**Progress on screening films with (111) faces by work function**

Among 14 films with (111) faces, we are looking for a work function of 4.7 eV, within 0.1 eV, calculating one candidate after another with PBEsol in SIESTA 5.4.2. The table below collects the mean nearest-neighbour distance of each candidate, taken from earlier calculations.

```
candidate        crystal structure                     film  mean nearest-neighbour distance (Å)
Ni(111)                        fcc                   18.0 Å                                2.436
PdSe2(111)                    Pa-3                    7.2 Å                                2.519
LiCd(111)                    Fd-3m                    7.6 Å                                2.793
Sn(111)                        fcc                   13.9 Å                                3.256
LaMgTi2(111)                     –   9 Å, Ti at the surface                                2.952
In2Au(111)            antifluorite                    3.8 Å                                2.806
Co2Pd3(111)                      –  11 Å, Co at the surface                                2.564
Ca3La2Cd15(111)                  –  13 Å, La at the surface                                3.108
Cd3Sn2(111)                      –  13 Å, Sn at the surface                                3.069
PdRu2(111)                       –  13 Å, Pd at the surface                                2.607
Ni2Pd3(111)                      –  11 Å, Ni at the surface                                2.567
LaMgPt2(111)                     –   9 Å, Pt at the surface                                2.767
Au(111)                        bcc                    8.4 Å                                2.738
In2Pt(111)            antifluorite                    3.7 Å                                2.745
```

For films with (111) faces, past results suggest that a smaller work function usually comes with a larger mean nearest-neighbour distance. We pick candidates with that in mind.

The search opens with LaMgTi2(111). Its work function is 2.7 eV.

Since we fell short, the next candidate is Ni(111), whose mean nearest-neighbour distance is smaller at 2.436 Å. It comes out at 4.9 eV.

From the last two points, a straight line suggests a mean nearest-neighbour distance of about 2.483 Å. We picked PdSe2(111), the closest remaining candidate at 2.519 Å, and got 5.5 eV.

The rule of thumb did not hold for PdSe2(111), whose result is further from the target. Other factors besides the mean nearest-neighbour distance play a part, so we keep going. To bring the value down to the target, we chose a crystal with a larger mean nearest-neighbour distance, namely In2Pt(111) at 2.745 Å. The result is 3.8 eV.

The straight line through the last two results reaches the target at a mean nearest-neighbour distance of about 2.625 Å, so PdRu2(111), with 2.607 Å, is next. It comes out at 5.0 eV.

The value is too high, so we went for Au(111), which has a larger mean nearest-neighbour distance of 2.738 Å. It gives 4.7 eV.

That matches the target of 4.7 eV, so this crystal is our answer and the search is done.